To establish the pressure at which the band gap of LiYS2O8 (Amm2) equaled 8.30 eV to within 0.02 eV, a series of PBE0@PBE calculations was run in GPAW. Prior to these calculations, the structures were relaxed with LDA. Only the settings 0, 5, 10 and 15 GPa were available for the calculations.

We started at 0 GPa and obtained 7.95 eV. Since the opening run at an outermost setting fell short of the target, the search continued on the one remaining side, with 10 GPa, which yielded 8.21 eV.

A linear estimate from the last two runs placed the target near 13.5 GPa. The run at 15 GPa, the closest available setting, yielded 8.29 eV. The target was met at 15 GPa, with 8.29 eV, after three runs.